Adjusting the pressure to set the lattice parameter a of HfTi2NbN4 (P2/m)

For HfTi2NbN4 (P2/m), we search for the pressure that brings the lattice parameter a to 5.27 Å within 0.01 Å. Each run is a PW91 calculation in SIESTA. Keep in mind that calculations can be run only at 0, 4, 8, 12 and 16 GPa, so the answer has to be one of these settings.

We start at 0 GPa and obtain 5.36 Å. The result so far is too high, and pressure usually shortens the lattice parameters. On that basis the search continues with 4 GPa, which returns 5.34 Å. A linear estimate from the last two runs puts the target near 18.0 GPa. We run at 16 GPa, the closest setting available, and get 5.27 Å. With this result inside the tolerance, the search is complete. It took three runs in total.

The runs discussed above are listed in the table that follows, in the order they were performed.

\begin{tabular}{lr}
\hline
pressure (GPa) & a (Å) \\
\hline
0 & 5.36 \\
4 & 5.34 \\
16 & 5.27 \\
\hline
\end{tabular}